**The distance to the site's neighbours of TaNbO5 (Pm) as a function of share of O replaced by N: locating the target**

We want the share of O replaced by N at which the distance to the site's neighbours of TaNbO5 (Pm) comes to 2.0501 Å, give or take 0.0010 Å, and we are finding it with PBEsol in Quantum ESPRESSO. Runs are only possible at 0, 5, 10 and 20 %.

Starting from 20 %, we get 2.0718 Å. A value that is too high from the very end of the range narrows things down to one side. Our next run therefore used 10 %, and it returned 2.0679 Å. That step went the right way but not far enough, so we moved on to 5 %. It gives 2.0651 Å. The last step helped but did not reach the target, so we continued to 0 %. The result is 2.0506 Å. This meets the target of 2.0501 Å within the tolerance, and the search is finished.